The search looks among 12 crystals of space group P3m1 that contain nitrogen for one with an elastic constant C11 of 261.70 GPa, to within 20.00 GPa. Candidates are calculated one after the other with PET-MAD-S 1.6 in UPET.

The table below lists the volume per atom of every candidate, taken from earlier calculations.

```
candidate  volume per atom (Å³)
VW3CN3                      9.9
AlIn2As2N                  21.8
Na4PI2N                    25.8
Nb2V2CN3                    9.9
ScAl2InN4                  12.7
ZrHf2C2N                   12.4
Zr2HfCN2                   12.3
Hf2WCN2                    11.4
GaIn2SbN2                  19.0
MgGeN2                     12.0
MgSiN2                     10.8
NbMo3C2N2                  10.5
```

Earlier results for crystals of space group P3m1 that contain nitrogen show that those with a larger volume per atom mostly have a lower elastic constant C11. This guides the choice of the next candidate. The search starts with Zr2HfCN2, whose elastic constant C11 comes out as 397.80 GPa. Too high, so GaIn2SbN2 is tried next, with a larger volume per atom of 19.0 Å³. Its result is 145.46 GPa. Since the value is too low, the search turns to a smaller volume per atom, choosing ScAl2InN4 (12.7 Å³). It gives 278.49 GPa. That matches the target of 261.70 GPa, and the search stops with this crystal.